The elastic constant C33 should be 80.4 GPa, within 2.0 GPa. Candidates: 13 crystals of space group P-3m1 that contain sulfur, calculated in turn with PBEsol in VASP. Earlier calculations give the mean nearest-neighbour distance of each candidate:

```
candidate,mean nearest-neighbour distance (Å)
Y2SO2,2.37
Cd2SnS3,2.74
Sn3Te2S,3.02
Mg2SnS3,2.66
SrCa2S3,2.86
Cd6SeS5,2.72
Ba3SeS2,3.19
ZnPb2Te2S,2.91
Pb3Te2S,3.10
GeSn2S3,2.78
Ge3Se2S,2.73
BaNa2S2,2.87
Ca3SeS2,2.85
```

Earlier results for crystals of space group P-3m1 that contain sulfur show that those with a larger mean nearest-neighbour distance mostly have a lower elastic constant C33. This guides the choice of the next candidate.

1. First candidate: Ba3SeS2, elastic constant C33 67.3 GPa.
2. The result is too low. Moving to a smaller mean nearest-neighbour distance, Sn3Te2S at 3.02 Å gives 69.9 GPa.
3. To bring the value up, ZnPb2Te2S is chosen for its smaller mean nearest-neighbour distance (2.91 Å). Result: 79.9 GPa.

The result is close enough to 80.4 GPa, and the search ends with this crystal.